The task is to find the pressure at which the mean nearest-neighbour distance of AlInSbP (Pmm2) reaches 2.7099 Å, within 0.0010 Å. PBEsol calculations in SIESTA provide the answer. The available runs cover 0, 0.5, 1, 1.5 and 2 GPa and no settings in between.

Starting at 2 GPa, the result is 2.6926 Å.

The current result is too low, and pressure usually brings the atoms closer together. The search therefore tries 1.5 GPa next and obtains 2.6973 Å.

The linear estimate from the last two runs puts the target near 0.16 GPa. We run the closest setting, 0 GPa, and get 2.7122 Å.

The results at 0 GPa and 1.5 GPa fall on either side of the target, so we run 1 GPa in between and obtain 2.7021 Å.

The target lies between the results at 0 GPa and 1 GPa, so the next run uses 0.5 GPa, between them. It gives 2.7070 Å.

The available settings do not include one that hits the target. Settings 0 GPa and 0.5 GPa are adjacent and their results enclose 2.7099 Å, but both miss the tolerance. Setting 0 GPa gives the closer value, 2.7122 Å. A straight line through the two results crosses the target at about 0.22 GPa.